Calculations with SevenNet-0+D3(BJ) in SevenNet are used to find at which biaxial strain in the (0001) plane the in-plane stress of Zn2Co3O8 (P6_3mc) comes to −1.39 GPa, within 0.20 GPa. Runs could be performed at -1, -0.5, +0.5 and +1 % and at no other settings.

To begin with, a run at +0.5 % gives 0.98 GPa. The value so far was too high. Since more stretching needs more tensile stress, the next run moved to −1 %, which gave −1.97 GPa. A straight line through the last two runs reaches the target at about −0.71 %. The nearest available setting is −0.5 %, which gives −0.96 GPa. The search therefore ends without a match. Its closest result is −0.96 GPa, obtained with −0.5 %. The target of −1.39 GPa lies between the results for −1 % and −0.5 %, and a straight line through them would reach it at roughly −0.71 %.

In the table that follows, the runs discussed above are given in chronological order.

\begin{tabular}{lr}
\hline
strain (\%) & in-plane stress (GPa) \\
\hline
0.5 & 0.98 \\
-1 & -1.97 \\
-0.5 & -0.96 \\
\hline
\end{tabular}